Searching crystals of space group C2/m that contain oxygen for a given band gap

The search covers 11 crystals of space group C2/m that contain oxygen. Target: a band gap of 4.622 eV, within 0.100 eV. Each candidate is calculated in turn, with PBE+D3 in CP2K. The volume per atom of every candidate is known from earlier calculations. It is listed below.

```
candidate	volume per atom (Å³)
Li2AlGaO4	8.5
Bi4PIO4	20.6
CdSnO3	13.8
ZnSnO3	13.2
Bi4PClO4	19.4
ZnCd3O4	12.6
CdCu2SnO4	14.5
Cd2As2O7	14.3
Bi4PBrO4	19.8
In2Si2O7	12.3
La2LuAlO6	12.9
```

Among crystals of space group C2/m that contain oxygen, a larger volume per atom mostly goes with a smaller band gap. Earlier results show this. The choice of candidate follows it.

The opening candidate, La2LuAlO6, yields 3.725 eV.

The value lies below the target. A candidate with a smaller volume per atom is needed. In2Si2O7, at 12.3 Å³, gives 2.643 eV.

In2Si2O7 breaks the rule of thumb. Its result lies further from the target. So the volume per atom is not all that counts. As the last result was too low, the search moved to a smaller volume per atom and took Li2AlGaO4 (8.5 Å³), giving 4.611 eV.

This is the crystal sought. The search ends.